**Target lattice parameter c of Sc3In2N5 (Immm): scan over share of Sc replaced by Y**

The aim was to find the share of Sc replaced by Y at which the lattice parameter c of Sc3In2N5 (Immm) reached 16.78 Å, within 0.03 Å. This was answered with PBE calculations in Quantum ESPRESSO 7.5. Only the settings 0, 33.3, 66.7 and 100 % were available for the runs.

A first run at 33.3 % gave 16.39 Å.

Too low so far. One run alone could not show the direction, and a second was made at 66.7 %, with 16.61 Å.

A linear estimate from the last two runs put the target at about 93 %. The run was made at 100 %, the nearest available, and gave 16.77 Å.

The result fell within the tolerance, and no further runs were needed.

The runs were made in the following order.

| share replaced (%) | c (Å) |
|---|---|
| 33.3 | 16.39 |
| 66.7 | 16.61 |
| 100 | 16.77 |